The aim is to find the strain along [100] under uniaxial stress at which the minimum direct gap of In2AsP (P-4m2) reaches 0.70 eV, to within 0.01 eV. This is determined from calculations with LAK in VASP. Structural relaxation was carried out separately, with PBE, before these values were calculated. Calculations are available only at 0, +1, +2 and +3 %.

The search begins at +2 %, which gives 0.76 eV. As the result is too high and the direction is not yet known, a further run is made at +3 %. This gives 0.70 eV. That is close enough to the target of 0.70 eV, and the search stops after two runs.